The task is to find the strain along [010] under uniaxial stress at which WSiGe (Ibam) has a density of 11.160 g/cm³, to within 0.020 g/cm³. I use r2SCAN in VASP for the runs. Calculations can be run at -2.4, -1.2, 0, +1.2 and +2.4 %, but not at values in between or beyond these.

I start at 0 %, which gives 11.057 g/cm³.

The value so far is too low. Since stretching a crystal usually lowers its density, I moved to -2.4 %, which gave 11.250 g/cm³.

A linear estimate from the last two runs puts the target near -1.3 %, so I run at -1.2 %, the closest setting available. It gives 11.154 g/cm³.

With that, the target is met and no further runs are needed.